We look for a crystal with a band gap of 3.6 eV, give or take 0.1 eV, among 10 crystals that contain gallium. The calculations use rev-vdW-DF2 in VASP 6.6.1 and are done for one candidate at a time. Before these calculations, the structures were relaxed with a different method, PBE. The following table gives the known mean atomic mass of each candidate.

| candidate | structure | mean atomic mass (u) |
|---|---|---|
| YScGa4N6 | Cm | 41.40 |
| Zr3Ta3Ga4 | Amm2 | 109.54 |
| TaGa3 | I4/mmm | 97.53 |
| GaIn4CuS8 | F-43m | 60.64 |
| GaMo6Bi | Pm-3 | 106.80 |
| Al5GaN6 | Cm | 24.06 |
| ScGaInAs3 | I4mm | 75.71 |
| Al2GaB3As6 | Cm | 50.47 |
| ScGaInN3 | I4mm | 45.25 |
| GaHO2 | Pnma | 25.68 |

Earlier calculations on crystals that contain gallium show that the band gap mostly decreases as the mean atomic mass increases. This rule, which we apply only to crystals that contain gallium, guides the choice.

1. For the first candidate, ScGaInN3, we obtain a band gap of 0.2 eV.
2. Too low. We therefore choose GaHO2, whose mean atomic mass is lower (25.68 u), and find 3.2 eV.
3. The result is below the target. The next candidate should have a lower mean atomic mass, so we take Al5GaN6 (24.06 u) and obtain 3.6 eV.

The answer is Al5GaN6, at 3.6 eV, found after three runs.